The aim is to find which of 12 crystals that contain zinc has a minimum direct gap of 1.76 eV, within 0.20 eV. The minimum direct gap is calculated for one candidate at a time, with HSE06 in VASP. The crystal structures had been relaxed with PBEsol before these calculations.

The following table lists the mean atomic mass, which is known for every candidate.

| candidate | structure | mean atomic mass (u) |
|---|---|---|
| TiZn2SnO6 | R3 | 39 |
| Zn2HgS3 | P3m1 | 71 |
| Zn3CdTe4 | Pm | 102 |
| Zn2CdHgTe4 | P3m1 | 119 |
| ZnF2 | rutile | 34 |
| VZn2AsO7 | C2/m | 34 |
| Zn10TeSe8S | Cm | 72 |
| ZnCdF4 | Cmmm | 42 |
| MgZn3Te2Se2 | P3m1 | 79 |
| Zn2SeS | Pmc2_1 | 60 |
| Cu2ZnSnSe4 | I-42m | 78 |
| ZnCd5S6 | P3m1 | 68 |

Within crystals that contain zinc, earlier results show a trend. Those whose mean atomic mass is higher mostly have a minimum direct gap that is smaller. This trend guides which candidate is taken next. TiZn2SnO6 is calculated first. The result is 4.40 eV. The result is above the target. The next candidate, MgZn3Te2Se2, has a higher mean atomic mass of 79 u and gives 1.75 eV. This value is within the tolerance. The search thus ends after two runs with this crystal.